I looked for the strain along [001] under uniaxial stress that gives ZrHfNb2O8 (Pm) a transverse strain of -0.58 %, allowing 0.06 % either way. The calculations use MACE-MPA-0 in MACE 0.3.16. The available runs cover -1.5, -0.75, +0.75 and +1.5 % and nothing in between.

My first calculation is at -0.75 %. It gives 0.31 %.

At this point the value was too high, and it is known that a crystal that is stretched in one direction usually shrinks across it. Following that, I tried +1.5 %, which gave -0.54 %.

This result meets the target within the tolerance, and two runs were enough.